Problem: which of 14 crystals of four elements has a density of states near the Fermi level of 0.956 states/eV per atom, to within 0.020 states/eV per atom? We calculate the density of states near the Fermi level with BEEF-vdW in VASP, one candidate at a time.

The table below lists the mean nearest-neighbour distance for each candidate, taken from earlier calculations.

| candidate | structure | mean nearest-neighbour distance (Å) |
|---|---|---|
| Al4Co2AgRu | I4/mmm | 2.507 |
| ZrTaAlC | P6_3mc | 2.390 |
| TaAlMoC | P6_3mc | 2.302 |
| TaW2CN2 | Cm | 2.198 |
| HfTaVN3 | P-6 | 2.110 |
| NbW2CN2 | Cm | 2.188 |
| TiW2CN2 | Cm | 2.166 |
| BaAl2SnO6 | P4/mmm | 2.039 |
| AlAgPbTe4 | I-4 | 2.736 |
| TaAl2N3O | Immm | 1.866 |
| TiNbAlW | P4mm | 2.767 |
| HfTa3CN3 | Pm-3m | 2.232 |
| Ti2Pd3MoGe3 | Amm2 | 2.571 |
| Ti2CoRuSb2 | R3m | 2.574 |

For crystals of four elements, earlier results suggest a simple rule: a larger mean nearest-neighbour distance usually means a higher density of states near the Fermi level. We let this rule steer the search. Starting with TaAl2N3O, we find a density of states near the Fermi level of 0.280 states/eV per atom. As the value falls short of the target, the next candidate is chosen with a larger mean nearest-neighbour distance. This is Ti2CoRuSb2 (2.574 Å), which yields 0.957 states/eV per atom. We have found the crystal we were looking for, after two runs.